Search over pressure for a target volume per atom of PbO2 (rutile)

It is to be determined at which pressure the volume per atom of PbO2 (rutile) is 13.34 Å³, with a tolerance of 0.10 Å³. PBE calculations in the unnamed plane-wave code are used for this. The runs are limited to -2, -1, 0, 0.9, 2.1, 4.5, 9, 15, 22.5 and 30 GPa, and no other settings can be calculated.

A first run was made at -2 GPa, giving 15.12 Å³. Because pressure lowers the volume per atom, a value that is too high indicates on which side the next setting should lie. The run is therefore made with 0.9 GPa. It gives 14.70 Å³. The linear estimate based on the last two runs is about 10.29 GPa. Since 9 GPa is the nearest available setting, it was chosen, giving 13.83 Å³. A linear estimate from the last two runs places the target near 13.56 GPa. The closest available setting is 15 GPa, where 13.35 Å³ was obtained. The value is accepted, since it falls within the tolerance of the target. The search ends after four runs.